## Locating a target change in volume per atom for Ga6InAs7 (R3m) by scanning the pressure

The target is a change in volume per atom of -5.3 % (within 0.3 %) for Ga6InAs7 (R3m). Calculations with PBEsol in VASP 6.6.1 locate the required pressure. We considered exclusively the values 2, 4, 6 and 8 GPa.

A first calculation at 6 GPa returns -7.3 %. This is too low, and one run does not indicate the direction, so a second run at 8 GPa follows. It gives -9.2 %. Linear estimation from the last two points suggests about 3.9 GPa, so 4 GPa is run next, yielding -5.2 %. Since this matches the target of -5.3 % within the tolerance, no further runs are needed.